For GaInN2 (R-3m), the share of In replaced by Al is varied until the volume per atom is within 0.1 Å³ of 9.9 Å³. The runs use PBE in the unnamed code. Results can be obtained for 0, 33.3, 66.7 and 100 %, and for no setting in between or beyond.

The initial run is at 33.3 %. It gives 10.7 Å³. A second run at 0 % is needed to establish the direction, since the first value is too high. It gives 11.4 Å³. Fitting a straight line to the last two results puts the target near 71 %. The run is made at 66.7 %, the nearest available setting, giving 9.9 Å³. The value falls inside the tolerance, which ends the search.